### Determination of the biaxial strain in the (001) plane yielding a specified strain normal to the plane for ZrHfN2 (Pmmn)

Calculations with SevenNet-0 in SevenNet 0.13.0 were used to find the biaxial strain in the (001) plane at which ZrHfN2 (Pmmn) attains a strain normal to the plane of 1.96 %, within 0.20 %. No settings other than -2, -1, +1 and +2 % can be used in the calculations.

The calculation at +1 %, the first of the series, gave -0.95 %. Because a crystal that is stretched in a plane usually gets thinner across it, a value that is too low indicates on which side the next setting should lie. Accordingly, -2 % was tried, with a result of 1.98 %. The target of 1.96 % was thus met within the tolerance, and no further runs were made.